At which pressure does the density of Ti4AlCoN2 (P-6m2) reach 5.40 g/cm³, within 0.01 g/cm³? We answer this with calculations using PET-OMAD-S in UPET 0.3.1. Only a fixed set of settings is available. These are 0, 1.5, 3 and 4.5 GPa.

The first setting tried is 3 GPa. It yields 5.36 g/cm³.

Our value is too low. It is known that pressure raises the density. This points to 4.5 GPa as the next setting. With 4.5 GPa, the value is 5.40 g/cm³.

This result matches 5.40 g/cm³ within the tolerance. So the search is complete.